# Choosing the strain along [001] under uniaxial stress that gives BaCu2O2 (I4_1/amd) a target band gap

The strain along [001] under uniaxial stress is varied until the band gap of BaCu2O2 (I4_1/amd) lies within 0.020 eV of 3.149 eV. The band gap is obtained with B3PW91 in VASP. Structure relaxation had been done separately with HSE06. Only the settings 0, +1, +2 and +3 % are available for calculation.

The search starts at 0 %, which gives 3.050 eV.

At the starting setting, which lies at one end of the range, the value came out too low. All remaining candidates lie on one side of this setting. Of these, +1 % was run next. Its result is 3.150 eV.

The deviation from 3.149 eV is within the tolerance. In total, the search took two runs.

An interpolation between the runs gives about +0.99 % for exactly 3.149 eV.